We want to know at which pressure the mean nearest-neighbour distance of InAg3 (Cu3Au type) comes to 2.82 Å, allowing 0.01 Å either way. PBEsol calculations in GPAW will tell us. In this exercise, calculations are limited to 0, 5, 10, 15 and 20 GPa.

Our first run is at 0 GPa. The result is 2.92 Å.
At this point the result is too high, and pressure usually brings the atoms closer together. The search therefore continues with 10 GPa, which yields 2.85 Å.
The linear estimate from the last two runs is about 14.3 GPa. Of the available settings, 15 GPa is nearest. It gives 2.82 Å.
This is within the tolerance, so the search ends here.